**Tuning the volume per atom of In4TeSe2S (Fmm2) by biaxial strain in the (001) plane**

Calculations with r2SCAN in VASP 6.6.1 are used to find the biaxial strain in the (001) plane at which In4TeSe2S (Fmm2) attains a volume per atom of 28.452 Å³, to within 0.050 Å³. Runs can be carried out at -3, -2, -1 and 0 %, and at no other setting.

A first calculation at 0 % yields 29.098 Å³. Physical reasoning fixes the next step. The present value is too high, and stretching a crystal usually gives it more volume, so the search continues with −1 %, giving 28.756 Å³. A linear estimate from the last two results places the target near −1.9 %. The closest setting available, −2 %, yields 28.437 Å³. With the result inside the tolerance, the search is complete after three runs.